Search over biaxial strain in the plane normal to [001] for a target shortest interatomic distance in Ni (fcc)

This record follows a search for the biaxial strain in the plane normal to [001] that brings the shortest interatomic distance of Ni (fcc) to 2.479 Å, within 0.001 Å. All runs used PBE in the unnamed code. Calculations are available only at the following settings: 0, +0.9, +2.25 and +4.8 %.

We start at 0 %, which gives 2.489 Å. With the first run at the edge of the range and its value too high, there is just one direction left. We continue with +2.25 % and obtain 2.485 Å. A linear estimate from the last two runs puts the target near +5.62 %. We use the closest available setting, +4.8 %, and get 2.479 Å. This is within the tolerance, so the search stops here.